## The mean nearest-neighbour distance of crystals that contain carbon: a search for a target value

Among 12 crystals that contain carbon, we look for a mean nearest-neighbour distance of 2.123 Å. Anything within 0.010 Å will do. The mean nearest-neighbour distance comes from PBE calculations in CP2K, done for one candidate after another. To guide the choice, we use the mean atomic mass. It is known for all candidates, as listed below.

```
candidate  structure  mean atomic mass (u)
TaNbC2          R-3m                 74.47
TaNbC2          Pmma                 74.47
Si5C2           Imma                 23.49
NbSi4C5         P3m1                 26.53
Ge3C             R3m                 57.48
Si5C3           P3m1                 22.06
TaVMoC2          R3m                 70.37
AlWCO           P3m1                 59.71
Hf2CN          P-3m1                 95.75
Nb2C            Pbcn                 65.94
TiTaCN           R3m                 63.71
GePbCO           R3m                 76.96
```

For crystals that contain carbon, past results show a trend. When the mean atomic mass is higher, the mean nearest-neighbour distance is mostly larger as well. We let this guide the search.

We begin with NbSi4C5. Its calculated mean nearest-neighbour distance is 1.920 Å. With the result below the target, the search moved to AlWCO, whose mean atomic mass is higher at 59.71 u, and obtained 1.921 Å. To bring the value up, the next candidate has a higher mean atomic mass: Hf2CN (95.75 u). The result is 2.281 Å. A linear estimate gives a mean atomic mass of about 79.93 u. We choose GePbCO, whose mean atomic mass of 76.96 u is the closest remaining. The calculation gives 2.156 Å. A linear estimate from the last two results points to a mean atomic mass near 72.00 u. The closest remaining candidate is TaVMoC2, with 70.37 u. Its result is 2.121 Å. We have found the crystal we were looking for. The search is over.